One by one, 11 crystals that contain sulfur can be calculated with PBEsol+D3(BJ) in GPAW. The question is which of them has a band gap of 1.63 eV, within 0.07 eV. The atomic positions and cell shapes were taken from r2SCAN relaxations done beforehand. The following table lists the known mean atomic mass of each candidate.

```
candidate             mean atomic mass (u)
Sr2Au2SeSF2 (P4mm)                   89.78
CdHgSeS (P3m1)                      106.01
Mg4Te2SeS (P-42m)                    57.93
LiHS (Pmc2_1)                        13.34
MgCd6Hg5Te6S6 (P31m)                110.82
Na2SrPbS4 (I-42m)                    58.63
SrSnS3 (P6_3mc)                      60.50
Zn2GaAgS4 (Pmn2_1)                   54.57
GaCuHg2S4 (I-4)                      82.84
Cd6Te2Se3S (P3m1)                    99.89
CuInS2 (I-42d)                       60.62
```

Within crystals that contain sulfur, earlier results link a higher mean atomic mass to a smaller band gap in most cases. That link steers the choice.

Calculated first, CuInS2 yields a band gap of 0.00 eV.

The result is too low. Aiming higher, we pick a candidate with a lower mean atomic mass, namely LiHS with 13.34 u, and obtain 3.34 eV.

The result is too high. Aiming lower, we pick a candidate with a higher mean atomic mass, namely Mg4Te2SeS with 57.93 u, and obtain 1.69 eV.

This is the crystal the search was looking for, found after three runs.